# Tuning the minimum direct gap of In2O3 (R-3c) by biaxial strain in the (0001) plane

For In2O3 (R-3c) we search for the biaxial strain in the (0001) plane that gives a minimum direct gap of 3.171 eV within 0.010 eV. Each run is a PBE0@PBE calculation in GPAW. We did not relax the structures again here. They come from an earlier relaxation with PBE. Calculations can be done at -1, 0, +1 and +2 %, and at no other setting.

We start at 0 % and get 3.114 eV.

That is too low, and a single run does not tell us which way to go, so we make a second run at +2 %. It gives 2.964 eV.

The linear estimate from the two latest results is about -0.8 %. At -1 %, the nearest available setting, the result is 3.170 eV.

This is within the tolerance, and the search is complete after three runs.